### A formation energy to order: picking from crystals that contain zinc

Among 12 crystals that contain zinc, we look for one whose formation energy is -1.8248 eV/atom, give or take 0.0700 eV/atom, using SevenNet-0 in SevenNet to calculate one candidate after another.

What is known in advance is the mean atomic mass of each candidate, given in the following table.

| candidate | mean atomic mass (u) |
|---|---|
| LiY3Zn2Pd2 (R-3m) | 77 |
| Mg2ZnCd3S6 (P2/m) | 54 |
| ZnCdSi2O6 (C2/c) | 33 |
| MgZn2Cd2O5 (Cm) | 46 |
| Zn2CuO3 (P6_3mc) | 40 |
| ZnGeAs2 (I-42d) | 72 |
| ZnAsS (Pnma) | 57 |
| Zn3AlAg3Sn (Pm) | 83 |
| Mg2Zn3CdO6 (P31m) | 38 |
| MgZn2O3 (C222_1) | 34 |
| Zn3HgO4 (P3m1) | 58 |
| MgZnHg2Te4 (Pmm2) | 125 |

Earlier results for crystals that contain zinc show that those with a higher mean atomic mass mostly have a higher formation energy. This guides the choice of the next candidate. First up is MgZn2Cd2O5, which gives -1.5150 eV/atom. The result lies above the target. We move to a crystal with a lower mean atomic mass, MgZn2O3 (34 u), and get -1.8602 eV/atom. The value lies within the tolerance, which makes this crystal the answer to the search.